Here the goal is a maximum zone-centre phonon frequency without LO shift of 262.0 cm⁻¹, to within 8.0 cm⁻¹, among 13 crystals that contain arsenic. I did the calculations one by one with PET-OMat-S+D3(BJ) in UPET.

From earlier calculations I already had the mean nearest-neighbour distance of each candidate:

<table>
<tr><th>candidate</th><th>mean nearest-neighbour distance (Å)</th></tr>
<tr><td>K4CdAsP (R3m)</td><td>2.93</td></tr>
<tr><td>Cs2Cd3As2Se (P6/mmm)</td><td>3.15</td></tr>
<tr><td>Cs4CdAsP (R3m)</td><td>3.12</td></tr>
<tr><td>NaLaMg4As4 (P2/m)</td><td>2.72</td></tr>
<tr><td>Ga2CdGeAs4 (I-42m)</td><td>2.48</td></tr>
<tr><td>MgCdSn2As4 (I-4)</td><td>2.61</td></tr>
<tr><td>Al3Ga5Sb6As2 (Pm)</td><td>2.57</td></tr>
<tr><td>AsPS3 (P2_1/c)</td><td>2.17</td></tr>
<tr><td>Ga2AsP (P-4m2)</td><td>2.39</td></tr>
<tr><td>GaAlAs2 (R3m)</td><td>2.46</td></tr>
<tr><td>AsPN2Cl4 (Cm)</td><td>1.86</td></tr>
<tr><td>Al3AsP2 (Imm2)</td><td>2.37</td></tr>
<tr><td>AlIn4As5 (I-4m2)</td><td>2.59</td></tr>
</table>

Earlier results for crystals that contain arsenic suggest that the maximum zone-centre phonon frequency without LO shift is mostly lower when the mean nearest-neighbour distance is larger. That guided my choice.

The first run, on AlIn4As5, gives 340.9 cm⁻¹.

With the value too high, the next candidate is MgCdSn2As4, with a larger mean nearest-neighbour distance (2.61 Å). It yields 290.8 cm⁻¹.

This is too high, so a crystal with a larger mean nearest-neighbour distance is next: NaLaMg4As4, with 2.72 Å. It gives 306.5 cm⁻¹.

That result for NaLaMg4As4 goes against the trend, so the mean nearest-neighbour distance alone doesn't decide it. I continued from this point. Since the value is too high, the next choice is K4CdAsP, whose mean nearest-neighbour distance is larger at 2.93 Å. The result is 328.0 cm⁻¹.

That result for K4CdAsP goes against the trend, so the mean nearest-neighbour distance alone doesn't decide it. I continued from this point. Since the value is too high, the next choice is Cs4CdAsP, whose mean nearest-neighbour distance is larger at 3.12 Å. The result is 324.5 cm⁻¹.

Since the value is too high, the next choice is Cs2Cd3As2Se, whose mean nearest-neighbour distance is larger at 3.15 Å. The result is 256.4 cm⁻¹.

So this crystal is the answer, after six runs.